Goal: find the biaxial strain in the (001) plane at which the electronic permittivity of BaSe (rock salt) reaches 5.531, within 0.007. Calculations with PBEsol in VASP are used to answer this. Only -0.75, 0, +0.75 and +1.5 % are available as settings for the runs.

First run at 0 %: 5.578. The value lies above the target. Since one run cannot tell which direction helps, a second is made at -0.75 %, with 5.625. Fitting a straight line to the last pair of runs points to about +0.75 %. At +0.75 %, the nearest setting on offer, the result is 5.534. That is within tolerance, so the search stops here.